### Which of the films with (100) faces has the required ionisation energy?

We are given 12 films with (100) faces and wish to find one whose ionisation energy lies within 0.090 eV of 5.798 eV. The ionisation energy is computed for a single candidate at a time, with PBEsol in Quantum ESPRESSO 7.5. The following table lists the band gap of the candidates, as found in earlier calculations.

\begin{tabular}{lrrr}
\hline
candidate & crystal structure & film & band gap (eV) \\
\hline
Ga5P4N(100) & Imm2 & 5.6 Å & 0.5 \\
ZrSiO4(100) & I-4m2 & 5.6 Å & 3.2 \\
ZrHfO4(100) & I-4m2 & 4.0 Å & 4.6 \\
Sc2GeTe2Se2(100) & Imm2 & 5.6 Å & 0.5 \\
Pb4TeSe3(100) & C2/m & 7.1 Å & 0.2 \\
Ga5As4P(100) & Imm2 & 6.0 Å & 0.2 \\
Sc3AlIn2N6(100) & C2/m & 14.3 Å & 0.4 \\
Cd5Se2S3(100) & I-4m2 & 8.4 Å & 1.4 \\
Zn3Se2S(100) & Cmc2\_1 & 11.7 Å & 2.1 \\
AlGa2P2N(100) & Imm2 & 7.2 Å & 0.4 \\
SiO2(100) & Pna2\_1 & 10.2 Å & 2.4 \\
Zn2SeS(100) & Pmn2\_1 & 5.8 Å & 2.5 \\
\hline
\end{tabular}

For films with (100) faces, earlier results indicate that the ionisation energy is mostly higher where the band gap is larger. We let this steer the search.

Take AlGa2P2N(100) first. Its calculated ionisation energy is 5.086 eV. The target has not been reached, and so the next choice is Cd5Se2S3(100), with a larger band gap (1.4 eV). This gives 5.789 eV. The search is complete: Cd5Se2S3(100) gives 5.789 eV, found after two runs.